**GaAlAs2 (C222): finding the biaxial strain in the (010) plane that gives the wanted minimum direct gap**

Using PBE in CP2K, I searched for the biaxial strain in the (010) plane at which GaAlAs2 (C222) has a minimum direct gap of 0.670 eV, to within 0.020 eV. The available runs cover -1.5, 0, +1.5 and +3 % and nothing in between.

Starting at -1.5 %, I obtain 0.955 eV. My first run used a setting at one end of the available range, and the value came out too high. That left only the settings on one side. I ran +1.5 % next, and it gave 0.677 eV. This lies close enough to the target of 0.670 eV, and I stopped after two runs.